Matching a required maximum atomic spin moment within a set of films that contain platinum

Among 17 films that contain platinum, the search looks for one with a maximum atomic spin moment of 4.292 μB, within 0.100 μB. Each candidate is calculated separately with PBEsol in SIESTA. These calculations start from structures relaxed with another method, PBE. The table below collects the density of states near the Fermi level of all candidates, as obtained in earlier calculations.

```
candidate        crystal structure                     film  DOS within 0.2 eV of the Fermi level (states/eV per atom)
NiPt2Mo(100)                     –   9 Å, Ni at the surface                                                       1.18
Ni3CuPt2(110)                    –  12 Å, Cu at the surface                                                       1.53
AlCo2Ni2Pt(001)                  –  13 Å, Al at the surface                                                       1.16
MnGaFePt(110)                F-43m                    6.3 Å                                                       1.17
MnPtSb(110)           half-Heusler                   11.0 Å                                                       0.42
Fe3Pt(111)                       –   9 Å, Fe at the surface                                                       1.20
FePt2Mo(100)                     –   9 Å, Fe at the surface                                                       1.04
CoCuAuPt(110)                 Pmm2                    8.9 Å                                                       0.91
Fe3Pd2Pt(110)               P4/mmm                    5.8 Å                                                       0.93
Fe3Pt2Os3(111)                   –   9 Å, Os at the surface                                                       1.06
Fe3Ni3Pt2(111)                   –   9 Å, Ni at the surface                                                       0.98
FeNi3Pt2(110)                    –  12 Å, Fe at the surface                                                       1.31
Ni3Pt(100)                    C2/m                    8.5 Å                                                       1.72
VPt3(111)               Cu3Au type                   11.3 Å                                                       1.15
Al2CoPtRu2(110)               P4mm                    8.2 Å                                                       1.02
Ni6PtGe(111)                     –   8 Å, Ge at the surface                                                       1.58
CoNiPt(001)                      –  13 Å, Pt at the surface                                                       1.27
```

Among films that contain platinum, a higher density of states near the Fermi level mostly goes with a smaller maximum atomic spin moment, according to earlier results. This guides the choice of candidates.

First calculated is Ni3CuPt2(110). Its maximum atomic spin moment comes out as 0.752 μB. To raise the result, the search moves to a lower density of states near the Fermi level, choosing CoCuAuPt(110) (0.91 states/eV per atom). Its result is 1.991 μB. With the value too low, MnPtSb(110) follows, with a lower density of states near the Fermi level of 0.42 states/eV per atom. It yields 4.283 μB. This crystal meets the target of 4.292 μB, found after three runs.